Locating the strain along [11-20] under uniaxial stress that gives ZnO (wurtzite) a chosen maximum zone-centre phonon frequency without LO shift

Calculations with PBE, run in VASP 6.6.1, are used to find the strain along [11-20] under uniaxial stress at which ZnO (wurtzite) has a maximum zone-centre phonon frequency without LO shift of 507.3 cm⁻¹ to within 0.5 cm⁻¹. Runs can be performed only at -2, -1, 0, +1 and +2 %.

At 0 %, the first result is 510.9 cm⁻¹. This lies above the target, and one point gives no direction. A second run at +1 % returns 508.7 cm⁻¹. Drawing a straight line through the last two results gives about +1.6 %, so the next run is at +2 %, the nearest setting. It gives 506.3 cm⁻¹. Between +1 % and +2 % the result crosses 507.3 cm⁻¹, but no available setting gets close enough. The nearer of the two is +2 % (506.3 cm⁻¹). A straight-line estimate places the target at about +1.6 %.